Let us find, among 10 crystals of space group P4/mmm, one whose longitudinal speed of sound is 1.99 km/s within 0.10 km/s. We calculate the candidates one by one with revPBE in SIESTA 5.4.2. The table below lists the mean nearest-neighbour distance of each candidate, known from earlier calculations.

| candidate | mean nearest-neighbour distance (Å) |
|---|---|
| NbSF2 | 2.14 |
| Al2NiCu | 2.53 |
| TiWC2 | 2.17 |
| CsHg4As3 | 2.93 |
| TiTaC2 | 2.21 |
| ZrHfN2 | 2.30 |
| ZrTiC2 | 2.28 |
| TiNbC2 | 2.21 |
| ReWO6 | 1.89 |
| CrWO6 | 1.85 |

This trend holds for crystals of space group P4/mmm in earlier results: a larger mean nearest-neighbour distance mostly comes with a lower longitudinal speed of sound. It helps us decide which candidate to try. We start with CrWO6, which gives 8.31 km/s. Since the result exceeds the target, the next candidate has a larger mean nearest-neighbour distance. This is Al2NiCu (2.53 Å), which gives 6.17 km/s. That's above the target. Next is CsHg4As3, whose mean nearest-neighbour distance is larger at 2.93 Å, and it gives 1.99 km/s. That is close enough. CsHg4As3 gives 1.99 km/s, and the target of 1.99 km/s is met after three runs.